# Finding the pressure that gives Si5SnC6 (C2) a chosen density

At which pressure does Si5SnC6 (C2) reach a density of 4.16 g/cm³, within 0.02 g/cm³? We answer this with PET-OMat-S calculations in UPET. Runs can only be done at 0, 5, 10, 15 and 20 GPa.

At 0 GPa, the first result is 4.05 g/cm³. So far the result is too low. Given that pressure raises the density, 5 GPa is the natural next step, and it gives 4.15 g/cm³. That is close enough to the target of 4.16 g/cm³, and the search stops here.